For WSi2 (I4/mmm), we look for the pressure that brings the Young's modulus to 429.57 GPa, to within 3.00 GPa, using PET-OMAD-S calculations in UPET. The available settings are limited to 0, 2.5, 5 and 10 GPa.

The first run, at 0 GPa, gives 401.10 GPa. Run one used an extreme setting, and its value was too low. That leaves settings on one side only, and 5 GPa comes next, giving 429.18 GPa. This is close enough to 429.57 GPa, and the search ends.